Selection by electronic permittivity from crystals of three elements

Among 14 crystals of three elements, which one has an electronic permittivity of 6.2 to within 0.1? I find out by calculating candidates one by one with HLE16, in VASP. Before these calculations I relaxed the crystal structures with a different method, r2SCAN.

The following table collects the minimum direct gaps of the candidates, taken from earlier calculations.

| candidate | structure | minimum direct gap (eV) |
|---|---|---|
| AlAgTe2 | I-42d | 1.886 |
| Mg3ZnTe4 | P-43m | 2.833 |
| Mg3ZnS4 | P-43m | 4.469 |
| AlIn3O6 | R3 | 2.832 |
| Mg3ZnSe4 | P-43m | 3.472 |
| YIn3O6 | R3 | 3.151 |
| LuTaO4 | Cmc2_1 | 3.732 |
| AlAgSe2 | I-42d | 2.493 |
| Ba2HfS4 | I4/mmm | 1.305 |
| GaIn3O6 | R3 | 2.500 |
| ZnGeP2 | I-42d | 1.824 |
| LaTaO4 | Cmc2_1 | 1.965 |
| SiC2N4 | Pn-3m | 4.833 |
| ScIn3O6 | R3 | 3.299 |

Earlier results for crystals of three elements show that those with a larger minimum direct gap mostly have a lower electronic permittivity, and I use this to guide the choice.

I start with YIn3O6 and obtain 3.8. That is too low, so I turn to a crystal with a smaller minimum direct gap: ZnGeP2, whose minimum direct gap is 1.824 eV. It gives 9.0. The linear estimate through the last two points is a minimum direct gap of 2.539 eV. The nearest candidate still open is GaIn3O6, with 2.500 eV. The result is 3.9. On a straight line through the last two results the target lies at a minimum direct gap of about 2.195 eV, so I go to LaTaO4, which comes nearest among the rest at 1.965 eV. It yields 5.6. Drawing a straight line through the two latest results, I expect the target at a minimum direct gap of roughly 1.776 eV. Among those left, AlAgTe2, at 1.886 eV, is nearest, and I obtain 6.2. So this is the crystal the search was meant to find.